### A target density of states near the Fermi level and where to find it among crystals of space group P4mm

Among 11 crystals of space group P4mm, one is sought whose density of states near the Fermi level is 0.748 states/eV per atom within 0.020 states/eV per atom. Calculations with rSCAN in VASP 6.6.1 are run on one candidate after another. All structures had been relaxed with PBEsol before these calculations. The table below gives the mean atomic mass of each candidate, which is known beforehand.

```
candidate,mean atomic mass (u)
YTaCu2Si4,64
ZrTaZnPt,133
Fe3Ni3Pt2,92
Mn3GaCo3Ge,60
BaSrTiNbO6,46
Co3Pd3Pt2,111
InCuO2,53
ZrTaZnIr,132
Al3NiRhRu,57
AlGaCoPd,66
Fe6CoNi2Pt,71
```

We can use a trend seen before in crystals of space group P4mm: a higher mean atomic mass mostly comes with a higher density of states near the Fermi level. It points to the next candidate.

We start with Fe3Ni3Pt2 and get 0.646 states/eV per atom. That is too low, so next is a crystal with a higher mean atomic mass. This is ZrTaZnIr, at 132 u, and it gives 0.762 states/eV per atom. That matches 0.748 states/eV per atom within the tolerance, so this is our crystal.